## On the choice of biaxial strain in the (001) plane for a specified band gap in RbBr (CsCl type)

The target is a band gap of 3.993 eV for RbBr (CsCl type), with a tolerance of 0.010 eV. The biaxial strain in the (001) plane is varied between runs, each calculated with LDA in Quantum ESPRESSO. At settings other than -2, -1, 0, +1 and +2 %, no runs could be done.

The first run, at 0 %, gives 4.111 eV.

The result exceeds the target, and one run alone does not show which way the setting should change. A second run at +2 % gives 3.878 eV.

A straight line through the last two runs reaches the target at about +1.0 %. The nearest available setting is +1 %, which gives 3.996 eV.

This result is close enough to the target of 3.993 eV, so the search stops here, after three runs in total.